The task is to find, among 8 crystals with the Heusler structure, a crystal whose maximum atomic spin moment lies within 0.07 μB of 4.02 μB. Candidates are calculated one after the other with PW91 in SIESTA. The crystal structures had been relaxed with PBE before these calculations.

Earlier calculations give the following density of states near the Fermi level for each of the candidates.

```
candidate  DOS within 0.2 eV of the Fermi level (states/eV per atom)
MnNi2Sb                                                        0.578
GaFe2Co                                                        1.079
GaCoW2                                                         0.921
MnInNi2                                                        0.684
MnPd2Sb                                                        0.380
TiMnCo2                                                        0.466
FePt2Ir                                                        1.231
MnAlAu2                                                        0.398
```

Since earlier results for crystals with the Heusler structure show that those with a higher density of states near the Fermi level mostly have a smaller maximum atomic spin moment, the density of states near the Fermi level of each candidate offered a guide to where its maximum atomic spin moment would lie.

The first result is that of MnInNi2: 3.59 μB. This is too low, so a crystal with a lower density of states near the Fermi level is next: MnNi2Sb, whose density of states near the Fermi level is 0.578 states/eV per atom. It gives 3.64 μB. With the value too low, a candidate with a lower density of states near the Fermi level follows. TiMnCo2, whose density of states near the Fermi level is 0.466 states/eV per atom, gives 3.24 μB. The result for TiMnCo2 moved away from the target, against the rule of thumb, so the density of states near the Fermi level is not all that counts. The search continues. With the value too low, a candidate with a lower density of states near the Fermi level follows. MnPd2Sb, whose density of states near the Fermi level is 0.380 states/eV per atom, gives 4.08 μB. This crystal is the one that was looked for, and the search ends after four runs.